### Adjustment of biaxial strain in the (001) plane to reach the required strain normal to the plane of MgZnO2 (P-4m2)

At which biaxial strain in the (001) plane does the strain normal to the plane of MgZnO2 (P-4m2) come to 1.0 %, within 0.2 %? Calculations with PBE in VASP 6.6.1 answer this. The set of permitted settings is -1.5, -0.75, +0.75 and +1.5 %. Runs outside this set are not possible.

At +0.75 %, the first result is −1.2 %. Value so far: too low. Known behaviour: a crystal that is stretched in a plane usually gets thinner across it. Next setting: −0.75 %, result 1.1 %. This is within tolerance of the target, and the search ends.